A screen of crystals of space group R3 for a desired elastic constant C33

The question addressed here is which of 11 crystals of space group R3 has an elastic constant C33 of 143.56 GPa, within 10.00 GPa. The elastic constant C33 is calculated with PET-OMat-S+D3(BJ) in UPET for one candidate at a time. The table below gives the mean nearest-neighbour distance of the candidates, taken from earlier calculations.

```
candidate  mean nearest-neighbour distance (Å)
TiPbI6                                   2.811
AlGa4InN6                                1.943
TiPbBr6                                  2.579
SnPbBr6                                  2.697
LuScCl6                                  2.508
AlIn3S6                                  2.465
Li2ZrSO6                                 1.774
Y2GaN3                                   2.094
TiPbCl6                                  2.414
Si3C3N8                                  1.441
ZrZnI6                                   2.845
```

The choice of candidates is guided by earlier results for crystals of space group R3, in which the elastic constant C33 is mostly lower where the mean nearest-neighbour distance is larger.

The first crystal calculated is SnPbBr6, which gives 19.17 GPa. With the value too low, the next choice is Y2GaN3, which has a smaller mean nearest-neighbour distance of 2.094 Å and gives 144.42 GPa. This is accordingly the crystal that the search set out to find.